We have 11 crystals of space group R-3m and want the one whose volume per atom is 12.4 Å³, give or take 0.6 Å³. Using PW91 in SIESTA, we compute the volume per atom candidate by candidate. We start from the known mean atomic mass of each candidate:

```
candidate    mean atomic mass (u)
TiAlC2                         25
Sn2SeS                         87
ZrTaC2                         74
La4Hf3TiO14                    62
TiRu                           74
As                             75
LiBiTe2                       118
NbRu                           97
Ni4CuAuSn2                     92
Ni3Cu3Sn2                      76
Zr2CN                          52
```

Among crystals of space group R-3m, a higher mean atomic mass mostly goes with a larger volume per atom, according to earlier results. That helps us pick the next candidate. The first candidate is As, and its volume per atom comes out as 23.0 Å³. Above the target, so we choose TiAlC2, whose mean atomic mass of 25 u is lower, and obtain 10.1 Å³. Since the result is below the target, we pick La4Hf3TiO14, with a higher mean atomic mass of 62 u. Result: 14.1 Å³. Drawing a straight line through the two latest results, we expect the target near a mean atomic mass of 46 u. We take Zr2CN (52 u) and get 12.7 Å³. So this is the crystal we wanted, and the search ends here.